Calculations with PBEsol in Quantum ESPRESSO 7.5, made one candidate at a time, are used to find which of 12 films that contain nickel reaches a maximum atomic spin moment of 3.068 μB, within 0.100 μB. The density of states near the Fermi level of every candidate is known from earlier calculations and is listed here.

```
candidate       crystal structure                    film  DOS within 0.2 eV of the Fermi level (states/eV per atom)
Ni4Pd(100)                   C2/m                   7.2 Å                                                      1.738
Fe2CoNi(110)               P4/mmm                   6.1 Å                                                      0.909
Ni2Pt(110)                 I4/mmm                   5.6 Å                                                      1.667
CoNi6(100)                   C2/m                  14.9 Å                                                      1.387
MnNi2Ge(110)              Heusler                   6.1 Å                                                      0.575
FeNiPt(11-20)                P3m1                   6.6 Å                                                      0.969
MnCoNiPd(110)                Pmm2                   6.3 Å                                                      0.931
MnFe2Ni9(0001)              P-3m1                  12.1 Å                                                      0.854
NiMoSi(110)          half-Heusler                   5.9 Å                                                      0.827
CoNiPdPt(110)                P4mm                   7.5 Å                                                      1.335
Co2NiGe(110)              Heusler                   7.9 Å                                                      1.169
Ni2Rh3(001)                     –  9 Å, Ni at the surface                                                      1.484
```

Previous results for films that contain nickel suggest a useful rule: where the density of states near the Fermi level is higher, the maximum atomic spin moment is mostly smaller. The search makes use of this.

We start with CoNi6(100), which gives 1.817 μB. The last result is too low. Going to a lower density of states near the Fermi level means FeNiPt(11-20), with 0.969 states/eV per atom, and its result is 3.008 μB. With that result, the search has found its crystal, after two runs.